**Finding the biaxial strain in the (001) plane that gives Ti2TaNbRu4 (P4/mmm) a target density**

The goal is the biaxial strain in the (001) plane that brings the density of Ti2TaNbRu4 (P4/mmm) to 10.70 g/cm³, within 0.01 g/cm³. We calculate with PBEsol in GPAW. For this question, the data set offers runs at 0, +0.8, +1.6 and +2.4 % and nowhere else.

A first run at 0 % returns 10.87 g/cm³.

So far the result is too high. Because stretching a crystal usually lowers its density, the next run uses +1.6 % and obtains 10.75 g/cm³.

A straight line through the last two runs reaches the target at about +2.27 %. The nearest available setting is +2.4 %, which gives 10.70 g/cm³.

The result is close enough to the target, and no further run is needed.